# SrCd3F8 (Pm-3m): adjusting pressure to obtain a required static permittivity

The aim is to find the pressure at which SrCd3F8 (Pm-3m) attains a static permittivity of 7.0 (tolerance 0.1). Calculations with PBEsol in VASP 6.6.1 are used to answer this. Results can be obtained at 0, 2, 4, 6 and 8 GPa. Intermediate or additional settings are not available.

A first calculation is made at 4 GPa, with the result 7.3. Being too high, the result calls for a second run to establish the direction. At 2 GPa, the value is 7.7. A straight line through the last two runs reaches the target at about 5.5 GPa. The nearest available setting, 6 GPa, gives 7.0. The target is thereby reached within the tolerance, which ends the search after a total of three runs.